## Finding the biaxial strain in the (110) plane that gives TaAl3 (I4/mmm) the wanted density

The aim is to locate the biaxial strain in the (110) plane for which TaAl3 (I4/mmm) has a density of 7.11 g/cm³, accurate to 0.02 g/cm³, and VASP calculations at the PBEsol level serve this purpose. Calculations are available only at -3.6, -2.4, -1.2 and 0 %, so the answer has to be drawn from these settings.

Starting at 0 %, one obtains 6.97 g/cm³.

The result so far was too low, and since stretching a crystal usually lowers its density, the next run used -1.2 %, which gave 7.11 g/cm³. Since this meets the target of 7.11 g/cm³ within the tolerance, the search ended here, having required two runs in all.